The target is a band gap of 1.70 eV for ZnTe (zinc blende), with a tolerance of 0.06 eV. The setting to be varied is the share of Zn replaced by Mg. All runs use SCAN in VASP. Before these calculations, all structures were relaxed with r2SCAN. Runs are possible at 0, 25, 50, 75 and 100 %, and at no other setting.

The search starts at 75 %, which gives 2.30 eV. The value is above the target. The direction to move is not yet known, so we try 50 %. The result is 1.95 eV. A straight line through the last two runs reaches the target at about 32 %. The nearest available setting is 25 %. It gives 1.70 eV. The target of 1.70 eV is thus met. The search required three runs.